# A search over strain along [010] under uniaxial stress for a chosen mean nearest-neighbour distance of TiNbW2O8 (Pmmm)

The aim was to find the strain along [010] under uniaxial stress at which the mean nearest-neighbour distance of TiNbW2O8 (Pmmm) reached 2.009 Å, within 0.001 Å. This was done with PBE calculations in SIESTA. Runs could be performed only at 0, +1, +2 and +3 %.

The search began at +2 %, which gave 2.015 Å. The result up to this point had been too high. As stretching a crystal usually moves its atoms apart, 0 % lay on the side that should correct this, and it gave 2.002 Å. Drawing a straight line through the last two results placed the target near +1.1 %. The closest setting available was +1 %, and it gave 2.008 Å. The result lay within the tolerance of the target, so the search for 2.009 Å was complete after three runs.